Using BLYP in VASP, candidates from 8 crystals that contain selenium are calculated one after another to find a band gap of 1.938 eV, within 0.100 eV. The table below lists the mean nearest-neighbour distance for each candidate, taken from earlier calculations.

```
candidate    structure  mean nearest-neighbour distance (Å)
Be2SeS           P-4m2                               2.1824
YSe          rock salt                               2.9368
Mg4TeSe2S           Cm                               2.5882
Be4Se3S          P-43m                               2.2054
YSe        zinc blende                               2.8111
BeSe       zinc blende                               2.2710
Be4SeS3          P-43m                               2.1580
RbCa2AsSe        I-4m2                               2.9707
```

In earlier results for crystals that contain selenium, the band gap is mostly smaller where the mean nearest-neighbour distance is larger. This is used to choose the next candidate.

For YSe (rock salt), the first candidate, the band gap comes out as 0.000 eV. With the result too low, BeSe is chosen for its smaller mean nearest-neighbour distance of 2.2710 Å. It yields 3.006 eV. A straight line through the last two results puts the target at a mean nearest-neighbour distance of about 2.5076 Å. Of those left, Mg4TeSe2S comes nearest (2.5882 Å), and it gives 1.936 eV. That value lies close enough to 1.938 eV, and this crystal ends the search after three runs.